This search looks for the share of S replaced by P that gives NbMo3S8 (Pmm2) a lattice parameter c of 5.5404 Å, allowing 0.0008 Å. All runs are done in the unnamed plane-wave code with PBE+D3(BJ). For this search, runs are limited to 0, 3.12, 6.25 and 12.5 %.

The first run, at 3.12 %, gives 5.5386 Å. Since the value is too low and its dependence on the setting is not yet known, a second run is made at 0 %. It gives 5.5310 Å. Wrong direction. The next setting, 12.5 %, lies on the opposite side and yields 5.5568 Å. With the target bracketed by 3.12 % and 12.5 %, the setting 6.25 % is tried next and gives 5.5428 Å. The target of 5.5404 Å lies between the results for 3.12 % and 6.25 %, two neighbouring settings, but neither result is within the tolerance. The search ends without a match. The closest result is 5.5386 Å, from 3.12 %. A straight line between the two results reaches 5.5404 Å at about 4.5 %.